The question to be answered is at which biaxial strain in the (001) plane the mean nearest-neighbour distance of AlGa3AsP3 (Cm) reaches 2.3490 Å, within 0.0020 Å. It is answered by calculations with LDA in CP2K. Calculations can be carried out at the following settings only: -1.5, 0, +1.5 and +3 %.

At −1.5 %, the calculation yields 2.3342 Å. It is known that stretching a crystal usually moves its atoms apart. With the current value too low, the setting is therefore moved to +1.5 %, and 2.3640 Å is obtained. If the last two points are joined by a straight line, the target is met at roughly 0.0 %. At 0 %, the nearest setting that can be used, the result is 2.3498 Å. Since this lies within the tolerance, no further run is needed.